## Search over biaxial strain in the (0001) plane for a chosen density of Mg (hcp)

At which biaxial strain in the (0001) plane does the density of Mg (hcp) reach 1.74 g/cm³, within 0.01 g/cm³? I answer this with PBE calculations in SIESTA. The workflow only runs at a fixed set of settings, so I can choose among -2, -1, 0, +1 and +2 % and no other values.

My first run is at 0 % and gives 1.77 g/cm³. At this point the result was too high. It is known that stretching a crystal usually lowers its density, so the next run used +2 % and gave 1.71 g/cm³. Drawing a straight line through the last two points, I expect the target at about +1.0 %. The run at +1 %, the nearest setting, gives 1.74 g/cm³. With that, the target is met and no further runs are needed.

For reference, here are all the runs from this workflow in the order in which they were carried out.

| strain (%) | density (g/cm³) |
|---|---|
| 0 | 1.77 |
| 2 | 1.71 |
| 1 | 1.74 |